**Finding the biaxial strain in the (001) plane that gives TaVMoSi6 (P2) a target strain normal to the plane**

Here we search for the biaxial strain in the (001) plane that brings the strain normal to the plane of TaVMoSi6 (P2) to -0.98 % within 0.10 %, using PBE in VASP 6.6.1. Our choice is restricted to -2.4, -1.2, +1.2 and +2.4 %, because these are the only settings at which a run can be done.

We start at +1.2 % and obtain -0.55 %.

At this point the value is too high. Recall that a crystal that is stretched in a plane usually gets thinner across it. Following this, we move to +2.4 %, which gives -1.03 %. Since this lies within the tolerance, we stop here.